## How the biaxial strain in the (100) plane must be set to reach the wanted effective hole mass in InS (Pnnm)

The effective hole mass of InS (Pnnm) is to be brought to 0.52 mₑ, within 0.01 mₑ, by choosing the biaxial strain in the (100) plane. Each run is a PBE calculation in VASP. The available settings are 0, +1.2, +2.4 and +3.6 %. Runs cannot be performed anywhere else.

Run 1 at 0 %: 0.67 mₑ.

The first run, at the outermost setting, gave a value that is too high. With that, the search can only move in one direction. Next comes +2.4 %, with a result of 0.56 mₑ.

A straight line through the two latest results meets the target near +3.3 %, so the next run is at +3.6 %: 0.52 mₑ.

That is close enough to the target, so we stop here.

For reference, all of the runs are set out below in the order in which they were made.

| strain (%) | hole mass (mₑ) |
|---|---|
| 0 | 0.67 |
| 2.4 | 0.56 |
| 3.6 | 0.52 |